### Adjusting pressure to reach a chosen density in TiPt (CsCl type)

The question was at which pressure the density of TiPt (CsCl type) came to 12.92 g/cm³, within 0.03 g/cm³. This was answered by PW91+SOC calculations in VASP. Runs were possible only at 0, 3, 6 and 9 GPa.

The series began at 3 GPa, with a result of 12.73 g/cm³.

The value so far was too low. Since pressure raises the density, the next run used 9 GPa, on the side this pointed to, and gave 13.10 g/cm³.

A linear estimate placed the target at about 6.1 GPa. The run was made at 6 GPa instead, as the nearest possible setting, and gave 12.92 g/cm³.

This result was close enough to the target of 12.92 g/cm³, within the tolerance, and the search was finished.

Each run described above is listed here in the order it was done.

```
pressure (GPa)  density (g/cm³)
3                         12.73
9                         13.10
6                         12.92
```